### Selection of crystals that contain aluminium by formation energy

Calculations with PBE in CP2K are made, one candidate after another, to find which of 12 crystals that contain aluminium reaches a formation energy of -0.6258 eV/atom within 0.1000 eV/atom. The table below gives, for each candidate, the volume per atom obtained in earlier calculations.

```
candidate	volume per atom (Å³)
LaAl4Co (Pmma)	18.29
LaYAl2O6 (R32)	10.82
AlInSbP (P3m1)	28.38
AlGa5P5N (Cm)	19.10
TiAl (P4/mmm)	16.24
LuAlGa2Se6 (R3)	23.69
LaLuAl2O6 (R32)	10.74
YAlNi (P-62m)	18.28
YAlO3 (Pnma)	10.43
Hf3AlC (Cmcm)	17.43
Al2InAsP2 (Cm)	23.50
AlGa5P3N3 (Cm)	15.76
```

The choice follows a trend seen in earlier results for crystals that contain aluminium, in which a larger volume per atom mostly goes with a higher formation energy. For LaYAl2O6, the first candidate, the calculation yields -3.2450 eV/atom. As the result falls short of the target, the next candidate should have a larger volume per atom. Al2InAsP2, with 23.50 Å³, gives -0.4771 eV/atom. As the result exceeds the target, the next candidate should have a smaller volume per atom. LaAl4Co, with 18.29 Å³, gives -0.4973 eV/atom. The value lies above the target. The search therefore turns to Hf3AlC, whose volume per atom of 17.43 Å³ is smaller, and obtains -0.6749 eV/atom. This crystal is the one sought, and the search concludes after four runs.